The target is a minimum optical phonon frequency of 246.1 cm⁻¹ ± 0.9 cm⁻¹ for TiMoN2 (P-3m1). The pressure is varied, and each setting is evaluated with PBEsol in VASP 6.6.1. The runs are restricted to the settings 0, 5, 10 and 15 GPa.

The search was started at 0 GPa, where a value of 233.6 cm⁻¹ was obtained. The first run was made at the extreme end of the available settings, and its result was too low. Only settings on one side therefore remain, and 10 GPa was taken next. It gave 245.6 cm⁻¹. At 10 GPa, the result of 245.6 cm⁻¹ satisfies the target of 246.1 cm⁻¹. In total, two runs were needed.